Which of 10 crystals of space group P-6m2 has a minimum direct gap of 1.069 eV, within 0.090 eV? Candidates are calculated one at a time with r2SCAN in GPAW.

The table below gives the mean nearest-neighbour distance of each candidate. All values come from earlier calculations.

```
candidate	mean nearest-neighbour distance (Å)
Ca4As2Se	2.803
Mg3ZnO4	2.009
BaAs	3.002
NaCdCO3F	1.720
Ca2ZnO3	2.207
Mg2PCl	2.588
BaLiP	2.844
KZnCO3F	1.676
Zn2SeS	2.591
KBaGeO3F	2.103
```

Among crystals of space group P-6m2, a larger mean nearest-neighbour distance mostly goes with a smaller minimum direct gap. This is known from earlier results. We use it to choose the next candidate. The first candidate is NaCdCO3F, with a minimum direct gap of 2.976 eV. The value lies above the target. The next choice is Zn2SeS, with a larger mean nearest-neighbour distance of 2.591 Å. It gives 1.514 eV. A straight line through the last two results puts the target at a mean nearest-neighbour distance of about 2.856 Å. Of the remaining candidates, BaLiP comes nearest, with 2.844 Å. It gives 1.037 eV. The crystal therefore meets the target. No further candidates were examined.